Finding the biaxial strain in the (001) plane at which NbMo2CN2 (Pm) reaches a given mean nearest-neighbour distance

Using PET-MAD-S 1.6 in UPET 0.3.1, we search for the biaxial strain in the (001) plane at which the mean nearest-neighbour distance of NbMo2CN2 (Pm) lies within 0.0008 Å of 2.0237 Å. The setting cannot be varied freely here, because results can be obtained at -3.6, -2.4, -1.2 and 0 % and at no other values.

The first run, at -2.4 %, gives 2.0287 Å.
So far the value is too high. Since stretching a crystal usually moves its atoms apart, the next setting should lie on the side that corrects this, and we therefore try -3.6 %, which gives 2.0241 Å.
This falls within the tolerance, and with it the search ends after two runs in all.